Among 9 crystals of two elements, which one has a mean nearest-neighbour distance of 2.7928 Å, to within 0.0200 Å? Candidates are calculated one after the other with r2SCAN in VASP. Each candidate is listed below together with its mean atomic mass, which is already known.

| candidate | structure | mean atomic mass (u) |
|---|---|---|
| RuSn2 | I4/mcm | 112.83 |
| YN | rock salt | 51.46 |
| Zr2Al | I4/mcm | 69.81 |
| SiGe2 | Pm | 57.78 |
| LuPt5 | P6/mmm | 191.73 |
| V3Cr | Fm-3m | 51.21 |
| NiPd | WC type | 82.56 |
| AlCl3 | P321 | 33.33 |
| YPt3 | Cu3Au type | 168.54 |

Previous calculations on crystals of two elements show a tendency for the mean nearest-neighbour distance to be larger when the mean atomic mass is higher. This tendency informs the choice of the next candidate.

The first candidate is SiGe2, whose mean nearest-neighbour distance comes out as 2.3998 Å.

Since the result falls short of the target, the next candidate should have a higher mean atomic mass. YPt3, at 168.54 u, is selected and yields 2.8983 Å.

Being above the target, this result points to a crystal with a lower mean atomic mass. RuSn2, whose mean atomic mass is 112.83 u, gives 2.7877 Å.

This crystal meets the criterion, and no further candidates need to be examined.